My question here is which of 16 crystals that contain fluorine reaches a maximum zone-centre phonon frequency without LO shift of 575.4 cm⁻¹, with a tolerance of 20.0 cm⁻¹. I answered it by calculating candidates one after another with PET-MAD-S 1.6 in UPET 0.3.1.

For each candidate I already have the mean nearest-neighbour distance from previous calculations, which the following table lists.

```
candidate   structure  mean nearest-neighbour distance (Å)
SrCa2F6        I4/mmm                                 2.39
AgBiF4         Pmn2_1                                 2.34
Na2ScAgF6       Fm-3m                                 2.24
Cs2CuBiF6      P4/mmm                                 2.39
Y3Si2F          P-4m2                                 2.61
K2PdF4         P4/mmm                                 2.20
Co2NF           P-4m2                                 1.85
NaInF4           R-3m                                 2.17
YH2F           P4/mmm                                 2.14
AgF         rock salt                                 2.46
BaSiF6           P2/m                                 1.98
Ga2In2P3F3         R3                                 2.23
KTlAs2F12         P-1                                 1.89
LuCuPF            R3m                                 2.27
Ga4N3F3            C2                                 1.94
CaPbF4         P4/mmm                                 2.43
```

Among crystals that contain fluorine, a larger mean nearest-neighbour distance has mostly gone together with a lower maximum zone-centre phonon frequency without LO shift in earlier results, and I let this guide my choice. The first candidate is CaPbF4, with a maximum zone-centre phonon frequency without LO shift of 359.2 cm⁻¹. Since the value falls short of the target, the next candidate should have a smaller mean nearest-neighbour distance. I chose LuCuPF (2.27 Å) and obtained 343.8 cm⁻¹. The result for LuCuPF moved away from the target, contrary to the rule of thumb, so the mean nearest-neighbour distance is evidently not all that matters. I continue the search nonetheless. Since the value falls short of the target, the next candidate should have a smaller mean nearest-neighbour distance. I chose YH2F (2.14 Å) and obtained 1383.0 cm⁻¹. From the last two results, a linear estimate gives a mean nearest-neighbour distance of about 2.24 Å for the target. The candidate left with the closest mean nearest-neighbour distance is Na2ScAgF6 (2.24 Å), and it gives 570.2 cm⁻¹. I stop here, since this crystal meets the target of 575.4 cm⁻¹.